We sought to identify which of 14 crystals of space group R-3m has a minimum direct gap of 1.94 eV, to within 0.20 eV, by calculating the minimum direct gap of one candidate at a time with HSE06@PBE in GPAW 26.7.0. Prior to these calculations, all structures were relaxed with PBEsol.

The following table gives the known mean atomic mass of each candidate.

| candidate | mean atomic mass (u) |
|---|---|
| CsLaTe2 | 131.8 |
| Ba2HN | 72.4 |
| Sr2BN2Cl | 41.6 |
| SrCdF4 | 46.0 |
| Cs4HfPbCl12 | 74.6 |
| ZrRuN2 | 55.1 |
| Ba2In2HgO6 | 72.8 |
| RbLaO2 | 64.1 |
| KLuF4 | 48.3 |
| YAgS2 | 65.2 |
| CdSnS2 | 73.8 |
| YTlTe2 | 137.1 |
| Rb2CdSe2O6 | 48.8 |
| ZnSiN2 | 30.4 |

Earlier data for crystals of space group R-3m suggest that the mean atomic mass and the minimum direct gap vary in opposite directions: where the mean atomic mass is higher, the minimum direct gap is mostly smaller. The choice of candidates followed this pattern.

1. The initial candidate was KLuF4, whose minimum direct gap came out at 9.60 eV.
2. With the result above the target, the search moved to CsLaTe2, whose mean atomic mass is higher at 131.8 u, and obtained 2.70 eV.
3. Since the value was too high, YTlTe2 was calculated next, its mean atomic mass of 137.1 u being higher. The result was 1.89 eV.

This crystal thus satisfies the target of 1.94 eV and concludes the search.